The shear strain between [010] and [001] at which the mean nearest-neighbour distance of MgTi2O5 (Cmcm) reaches 1.890 Å, within 0.001 Å, was sought by calculations at the CHGNet 0.3.0 level with the chgnet package. No runs can be carried out except at 0, +2.25, +4.5 and +6.75 %.

Initially, 0 % was used, and 1.902 Å was obtained. A value above the target was obtained in the first run, which used a setting at one end of the range. The search is therefore continued on the one remaining side, with +2.25 %. The result is 1.898 Å. A straight line through the last two runs reaches the target at about +6.8 %. The nearest available setting, +6.75 %, was used next and gave 1.891 Å. The target of 1.890 Å is thus met within the tolerance, and the search is ended after three runs.